Finding the biaxial strain in the (001) plane that gives Sc3AlN4 (I4/mmm) a target density

Problem: find the biaxial strain in the (001) plane for which the density of Sc3AlN4 (I4/mmm) is 4.20 g/cm³, within 0.01 g/cm³. Method: calculations with PET-MAD-S 1.6, carried out in UPET. We are restricted to runs at -0.5, 0, +0.5 and +1 %.

The search begins with a run at -0.5 %, which gives 4.29 g/cm³.
It is known that stretching a crystal usually lowers its density. Since the value so far is too high, this points the search toward 0 %, and that setting gives 4.26 g/cm³.
A straight line through the last two runs reaches the target at about +1.00 %. The nearest available setting is +1 %, which gives 4.20 g/cm³.
Since this value lies within the tolerance, no further run is needed.